Matching a target mean nearest-neighbour distance in K2TaVO6 (Amm2) through the biaxial strain in the (001) plane

Here the goal is a mean nearest-neighbour distance of 2.0018 Å for K2TaVO6 (Amm2), within 0.0009 Å, and the setting to vary is biaxial strain in the (001) plane. All runs use PET-OMAD-S in UPET. The available runs are at -2.25, -1.5, -0.75 and 0 %, and computing at any other setting was not possible.

First try: -2.25 %, which gives 1.9836 Å.

So far the result is too low, and stretching a crystal usually moves its atoms apart. That points to -1.5 %, and running it gave 1.9910 Å.

Linearly, the last two runs point to about -0.41 %. I used -0.75 %, the nearest setting, and got 1.9981 Å.

Right direction, not far enough. Going further to 0 % gives 2.0019 Å.

That matches 2.0018 Å within tolerance, so the search is done.